One candidate at a time, SevenNet-l3i5+D3(BJ) calculations in SevenNet give the change in volume per atom of 15 point defects in crystals that contain sulfur, with the aim of reaching 3.05 % within 0.10 %. The table below collects the distance to the site's neighbours of the candidates, as found in earlier calculations.

```
candidate,crystal structure,defect,mean distance to neighbours (Å)
MoSnS4,P-6m2,"Sb-doped, cell of 24 atoms",2.573
GaIn3Se3S,P3m1,"8.33% Sb, −1.5% biaxial strain in the (0001) plane",2.643
WMo3S8,Pmm2,"P-doped, cell of 24 atoms",2.415
SnSeS,P3m1,"Br-doped, cell of 27 atoms",2.903
W4SeS7,P3m1,14.3% Cl,2.470
Sb4AsPS4,Cm,"Cl-doped, cell of 30 atoms",2.898
TiSnSeS3,P3m1,"V-doped, cell of 24 atoms",2.409
In4TeSe2S,P3m1,12.5% P,2.521
Ga3InS4,P3m1,16.7% Ge,2.439
WMoTeS3,P3m1,"Fe-doped, cell of 24 atoms",2.474
Sn3SeS5,P3m1,20% Cl,2.810
GaIn3S4,P3m1,"Cd-doped, cell of 32 atoms",2.599
VCu3S4,I-42m,"Ti-doped, cell of 32 atoms",2.264
W2Mo2Se3S5,P3m1,"Cl-doped, cell of 36 atoms",2.492
Mg3Se2S,I-4m2,10% Sb,2.681
```

The search is guided by earlier results for point defects in crystals that contain sulfur, in which those with a larger distance to the site's neighbours mostly also have a larger change in volume per atom.

The first candidate is Cl-doped W2Mo2Se3S5, and its change in volume per atom comes out as 0.17 %.

This is too low, so a crystal with a larger distance to the site's neighbours is next: Sn3SeS5 with 20% Cl, whose distance to the site's neighbours is 2.810 Å. It gives 3.01 %.

This is the crystal sought, since its result meets the target of 3.05 %.